The task is to find which of 14 crystals of space group R3m comes to an elastic constant C11 of 341.91 GPa, allowing 10.00 GPa. The candidates are calculated with GFN1-xTB in tblite 0.8.0, one at a time.

For each candidate, the volume per atom has been calculated before, and the values are given in the table below.

```
candidate,volume per atom (Å³)
Al3Ga2AsP4,21.92
Ga5As2P3,23.05
Ga4InAs5,24.25
WS2,16.94
Al5As2P3,21.49
Ge4Sn5C,24.87
In4BiAsP2,30.21
GeSn9,33.12
B5As2P3,12.40
Si6SnC,19.77
TaSi4C5,11.80
NbMoS4,16.77
Ge5Sn2C,22.63
Al4Ga3As3P4,22.05
```

Among crystals of space group R3m, the elastic constant C11 has mostly been found to decrease as the volume per atom becomes larger in earlier results, so this helped decide which candidate to try next. Starting with Al4Ga3As3P4, the elastic constant C11 comes out as 120.68 GPa. Since the result is below the target, a crystal with a smaller volume per atom is chosen next. This is TaSi4C5, whose volume per atom is 11.80 Å³, and it gives 339.86 GPa. This is within the tolerance of the target, so this crystal is the one that was looked for.